**Matching a prescribed shear modulus within crystals of space group Imm2**

Among 13 crystals of space group Imm2, one with a shear modulus of 43.5 GPa within 1.0 GPa is sought. Candidates are calculated one after another using r2SCAN in the unnamed plane-wave code. The table below lists the mean nearest-neighbour distance of each candidate, taken from earlier calculations.

```
candidate       mean nearest-neighbour distance (Å)
ZrAu7Pt                                      2.8094
In3AsP2                                      2.5704
ScAu7Pt                                      2.8163
VWN2                                         2.1122
Cd3SeS2                                      2.5619
Ga3AsP2                                      2.3731
GaIn2Sb3                                     2.7194
NaLi2Lu3Rh3Sb3                               2.8208
SiGe3Sn2                                     2.4857
Sr2Ca2Sb2O                                   2.7793
Al3AsP2                                      2.3845
TiSnP2N6                                     1.7101
AlGaBSb3                                     2.5057
```

Among crystals of space group Imm2, a larger mean nearest-neighbour distance has in earlier results mostly gone together with a lower shear modulus, and the selection follows this relation.

1. For the first candidate, AlGaBSb3, the calculation gives 41.3 GPa.
2. As the result falls short of the target, the next candidate has a smaller mean nearest-neighbour distance. This is SiGe3Sn2, at 2.4857 Å, which gives 43.6 GPa.

This crystal is therefore the one sought, and the search ends.